# Which of the crystals that contain gold has the wanted density?

Which of 10 crystals that contain gold has a density of 16.945 g/cm³, to within 0.200 g/cm³? We calculate the density for one candidate at a time, using SevenNet-l3i5 in SevenNet 0.13.0. We begin with the mean atomic mass, already known for each candidate and collected in the table.

```
candidate,structure,mean atomic mass (u)
HfAu2,I4/mmm,190.81
InCuAu2,P3m1,143.08
Li2AuSb,F-43m,83.15
CaLiAlAu,F-43m,67.74
Cu4AgAu3Sn4,Amm2,118.98
BaAu5,P6/mmm,187.03
SrAuBi,P6_3/mmc,164.52
NaAu2,cubic Laves,138.98
AgAuSn8,C222,125.45
Li2Zn2AgAu,P-6m2,74.91
```

Earlier results give a useful hint here. For crystals that contain gold, a higher mean atomic mass mostly goes together with a higher density, so we can use the mean atomic mass of each candidate to guide the choice. For InCuAu2, our first candidate, the result is 13.159 g/cm³. This is too low, so we turn to a crystal with a higher mean atomic mass: HfAu2, whose mean atomic mass is 190.81 u. It gives 16.832 g/cm³. The result meets the condition, so this is the crystal sought, found after two runs.